Which of these 10 crystals of space group P3m1 has a density of 5.73 g/cm³, to within 0.10 g/cm³? We work through them one at a time with revPBE in VASP. We have the mean atomic mass for all candidates in hand. Here it is.

```
candidate  mean atomic mass (u)
SiGe                         50
Ge2Sn3Pb                    118
MgPb2SeS2                    97
InBP2                        47
Zn5PbS6                      61
Zn5HgS6                      60
WMoC                         97
InBN2                        38
SnPb2SeS2                   113
Ge2Sn3C                      86
```

For crystals of space group P3m1, earlier results show a density that is mostly higher where the mean atomic mass is higher. We let this guide which candidate to try. The first candidate is InBP2. Its density comes out as 4.16 g/cm³. Below target, so we go to Zn5PbS6, whose mean atomic mass is higher at 61 u. Result: 4.41 g/cm³. That is too low, so next we take a crystal with a higher mean atomic mass: Ge2Sn3C, whose mean atomic mass is 86 u. It gives 5.77 g/cm³. This is close enough to the target of 5.73 g/cm³, and the search ends with this crystal after three runs.